This search finds the biaxial strain in the (111) plane that brings the minimum direct gap of CaF2 (fluorite) to 10.167 eV, with a tolerance of 0.006 eV. All runs were done with HSE06@PBE in GPAW. Structural relaxation was done separately, with LDA, ahead of the calculations reported here. Keep in mind that the calculations are available at -1, -0.5, 0, +0.5 and +1 % and at no other settings.

The first run, at +0.5 %, gives 10.105 eV. This falls short of the target, but the direction of change is not yet known. A run at +1 % gives 10.061 eV. The last two runs suggest, by a straight line, a setting of about -0.20 %. At 0 %, the closest available, the result is 10.147 eV. Right direction, not far enough. At -0.5 %, further along, we get 10.169 eV. This falls inside the tolerance, so no further runs are needed. In total the search took four runs.